The search varies the pressure until the maximum zone-centre phonon frequency without LO shift of SrTiO3 (cubic perovskite) matches 544 cm⁻¹ within 5 cm⁻¹, using PET-MAD-S 1.6 in UPET. Only the settings 0, 4, 8, 12 and 16 GPa are available for this search.

The search begins at 0 GPa, which yields 522 cm⁻¹. The opening run takes the outermost setting and falls short of the target. No setting lies further out, so the next candidate is 8 GPa. It gives 568 cm⁻¹.

The last two runs, joined by a straight line, point to about 3.8 GPa. The search takes 4 GPa, the nearest available, and obtains 544 cm⁻¹. With this result inside the tolerance, the search concludes after three runs.